Finding the biaxial strain in the (001) plane at which Ca3PCl3 (Pm-3m) reaches a target band gap

At which biaxial strain in the (001) plane does the band gap of Ca3PCl3 (Pm-3m) come to 2.123 eV, within 0.010 eV? This was determined from r2SCAN+rVV10 calculations in VASP. Prior to these calculations, all structures were relaxed with PBEsol. Within this study, runs can be made at -3, -1.5, 0, +1.5 and +3 % and at no other setting.

Our initial setting of -1.5 % gives 1.983 eV. This is too low. Since one run does not show which direction to take, a second run was made at -3 %, giving 1.876 eV. The linear estimate from the last two runs is about +0.5 %. Choosing the nearest setting, 0 %, gives 2.076 eV. Moving further in the same direction, to +3 %, yields 2.127 eV. This lies within the tolerance, and the search for 2.123 eV ended after four runs. A value of exactly 2.123 eV corresponds, by interpolation, to roughly +2.76 %.